This section searches for the strain along [100] under uniaxial stress that brings the volume per atom of MgMnSO (Cm) to 14.42 Å³, to within 0.01 Å³, using CHGNet 0.3.0 calculations in the chgnet package. The choice is limited to 0, +1.2, +2.4 and +3.6 %, since these are the only settings at which runs can be made.

The result of the first run, at 0 %, is 14.32 Å³. It is known that stretching a crystal usually gives it more volume. As the value obtained so far is too low, the search moves to +1.2 %, and the result there is 14.41 Å³. This is within the tolerance of the target, so the search ends after two runs.